## The strain along [111] under uniaxial stress at which TiCo4Mo (F-43m) reaches a given volume per atom

The question here is what strain along [111] under uniaxial stress brings the volume per atom of TiCo4Mo (F-43m) to 11.762 Å³, within 0.004 Å³. Runs with PBEsol in GPAW are used to find it. The data set contains runs for 0, +0.5, +1 and +1.5 %, and for no other settings.

At 0 %, the first calculation gives 11.707 Å³. So far the value is too low. It is known that stretching a crystal usually gives it more volume. This points to +1 % as the next setting, and the run there gives 11.763 Å³. With 11.763 Å³ at +1 %, the target of 11.762 Å³ is reached after two runs. If one interpolates between the runs, a value of exactly 11.762 Å³ corresponds to about +0.982 %.